At which share of N replaced by Se does the lattice parameter c of Zr4HfTiN6 (Cm) reach 7.752 Å, within 0.020 Å? Calculations with PET-MAD-S 1.6 in UPET 0.3.1 answer this. Runs are possible at 0, 5.56, 8.33 and 16.67 %, and not at any setting in between.

A first run is made at 16.67 %. It gives 7.958 Å. The search began at the edge of the available settings, where the result came out too high. This leaves one direction open, and the run with 5.56 % gives 7.802 Å. Drawing a straight line through the two latest points puts the target at roughly 2.0 %. At 0 %, the nearest available setting, the result is 7.709 Å. Between 0 % and 5.56 %, two neighbouring settings, the result passes the target of 7.752 Å, yet neither run lands within the tolerance. The best available setting is 0 %, which gives 7.709 Å. Joining the two results with a straight line suggests about 2.6 %.

The table below lists every run described above, in the order in which it was made.

| share replaced (%) | c (Å) |
|---|---|
| 16.67 | 7.958 |
| 5.56 | 7.802 |
| 0 | 7.709 |